# Finding the share of Ga replaced by Al that gives GaAs (zinc blende) the wanted density

The question here is what share of Ga replaced by Al brings the density of GaAs (zinc blende) to 5.06 g/cm³, to within 0.07 g/cm³. Calculations with PW91 in GPAW answer it. The runs are limited to the following settings: 0, 25, 50, 75 and 100 %.

Run 1 at 25 % comes out at 4.67 g/cm³.
Below target. To see which way to go, the next run is at 50 %, with 4.32 g/cm³.
That step went the wrong way. Trying 0 % on the other side gives 5.03 g/cm³.
Good enough. The search ends here, after three runs in total.